### Target volume per atom for WMoPb2O8 (I-4): a search over biaxial strain in the (100) plane

Using UPET 0.3.1 with PET-OMat-S, the search determines the biaxial strain in the (100) plane at which the volume per atom of WMoPb2O8 (I-4) equals 15.457 Å³, within a tolerance of 0.030 Å³. The available settings are -1.5, 0, +1.5 and +3 %, and runs at any other setting are not possible.

A first calculation at 0 % yields 15.641 Å³. The value obtained so far is too high. Because stretching a crystal usually gives it more volume, the search moves to -1.5 %, which gives 15.444 Å³. This result lies within the tolerance around the target of 15.457 Å³, so the search stops here after two runs.